Searching among crystals that contain tungsten for a prescribed mean nearest-neighbour distance

Among 13 crystals that contain tungsten, we look for one whose mean nearest-neighbour distance comes to 2.585 Å within 0.030 Å, calculating the mean nearest-neighbour distance with PET-OMat-S in UPET for one candidate after another. The candidates are listed below together with their mean atomic mass, which is known already.

| candidate | mean atomic mass (u) |
|---|---|
| CrW3O12 (P4) | 50 |
| HfAg2WO6 (C2) | 67 |
| Hf6Ga2W (P-62m) | 155 |
| CoCuW2 (P4/mmm) | 123 |
| AgW3 (Immm) | 165 |
| AgW4 (I4/mmm) | 169 |
| SrWO4 (I4_1/a) | 56 |
| W2Ge (I4/mcm) | 147 |
| Ta2W4C5N (Cm) | 98 |
| TiAl3Ni3W (R3m) | 61 |
| NbAl6W (Cmmm) | 55 |
| W3P2C (R32) | 104 |
| Cr3Al2WC2 (P3m1) | 52 |

Previous calculations on crystals that contain tungsten indicate that the mean nearest-neighbour distance is mostly larger where the mean atomic mass is higher. This relation, limited to crystals that contain tungsten, is used to choose the next candidate.

A first calculation, for Ta2W4C5N, gives 2.206 Å. This is too low, so a crystal with a higher mean atomic mass comes next: W2Ge, whose mean atomic mass is 147 u. It gives 2.588 Å. This is the crystal that was sought, and the search ends here.